Calculations with GLLB-SC, performed in GPAW 26.7.0, are used to locate the biaxial strain in the (111) plane at which CsI (rock salt) has a band gap of 7.447 eV, within 0.007 eV. All structures entered the calculations already relaxed, the relaxation having been done with PBEsol. Within this study, a crystal can be computed at 0, +1, +2 and +3 % only.

The first run, at 0 %, gives 7.580 eV.
Since the first run already used an extreme setting and its result came out too high, there was no choice about the direction of the next step. That step was +2 %, with a result of 7.493 eV.
A straight line through the previous two results meets the target at approximately +3.1 %. Running at the nearest available setting, +3 %, gives 7.448 eV.
The result falls within the tolerance, which concludes the search.

Taken together, the runs described above are set out in the table that follows, in chronological order.

| strain (%) | band gap (eV) |
|---|---|
| 0 | 7.580 |
| 2 | 7.493 |
| 3 | 7.448 |